To locate the pressure at which TiRu (CsCl type) attains an elastic constant C11 of 488 GPa within 3 GPa, we performed PBEsol calculations in VASP 6.6.1 at several settings. Only the settings 0, 3, 6 and 9 GPa are admissible in the runs, which means that the search proceeds over these values alone.

The search opens with a run at 0 GPa, which gives 451 GPa. With the first run placed at the outermost setting and its result below the target, every remaining candidate lies on one side. The next step is 3 GPa, and it gives 470 GPa. A straight line through the last two runs reaches the target at about 5.8 GPa. The nearest available setting is 6 GPa, and there the calculation gives 488 GPa. After three runs, the setting 6 GPa gives 488 GPa and so meets the target of 488 GPa.